To find the biaxial strain in the (001) plane at which the in-plane stress of MoSiGe (I4mm) comes to -4.557 GPa, give or take 0.800 GPa, I did a series of PBE runs in VASP. Runs are possible at -2, -1, +1 and +2 % and at no other settings.

At -2 % the result is -8.969 GPa.

The result so far is too low. Since more stretching needs more tensile stress, I moved to -1 %, which gives -4.311 GPa.

This meets the target of -4.557 GPa within the tolerance, and I stopped after two runs.

If I interpolate between runs, the setting for exactly -4.557 GPa is about -1.05 %.